# Finding the share of Ni replaced by Pd that gives FeCo2Ni5 (Pm) the wanted net spin moment per atom

I need the share of Ni replaced by Pd at which FeCo2Ni5 (Pm) has a net spin moment per atom of 1.108 μB, with a tolerance of 0.004 μB. To find it I ran vdW-DF-cx calculations in SIESTA at several settings. Structural relaxation was done separately, with PBEsol, before the calculations reported here. For this check, calculations are possible at 0, 40, 60, 80 and 100 % only, and I cannot add intermediate settings.

A first calculation at 100 % yields 1.027 μB. I began at one end of the available settings. The value was too low, so the only settings left to try were on one side, and I continued with 60 %. It gave 1.079 μB.

A straight line through the last two runs reaches the target at about 38 %. The nearest available setting is 40 %, which gives 1.098 μB. That step went the right way but not far enough, so I moved on to 0 %. It gives 1.108 μB. The result is within tolerance of the target, so no further runs are needed. Total: four runs.